We ask at which pressure the density of IrWMoO9 (P4mm) reaches 6.609 g/cm³, within 0.020 g/cm³, and answer this with calculations using PET-OMAD-S in UPET. Runs are available at 0, 3, 6 and 12 GPa and at no other settings.

The first run, at 0 GPa, gives 6.301 g/cm³. The value so far is too low. Since pressure raises the density, the search moves to 3 GPa, which gives 6.386 g/cm³. A straight line through the last two runs reaches the target at about 10.9 GPa. The nearest available setting is 12 GPa, and it gives 6.617 g/cm³. The value now falls within the tolerance, which ends the search after three runs.